Choice of biaxial strain in the (001) plane for a target mean nearest-neighbour distance of Al3Co (P4/mmm)

Runs with LDA in the unnamed plane-wave code determine at which biaxial strain in the (001) plane the mean nearest-neighbour distance of Al3Co (P4/mmm) comes to 2.5086 Å, within 0.0020 Å. Results can be obtained for 0, +0.8, +1.6 and +2.4 %, but not for intermediate or other settings.

We start at 0 % and obtain 2.4944 Å. Because stretching a crystal usually moves its atoms apart, a value that is too low points to the next setting, +1.6 %. It gives 2.5122 Å.

With the target bracketed by 0 % and +1.6 %, the run at +0.8 % gives 2.5035 Å. Settings +0.8 % and +1.6 % are neighbours, and their results lie on either side of the target, 2.5086 Å. Neither is within tolerance, so no setting qualifies. The closest result is 2.5122 Å, for +1.6 %, and a straight line between the two reaches the target at about +1.27 %.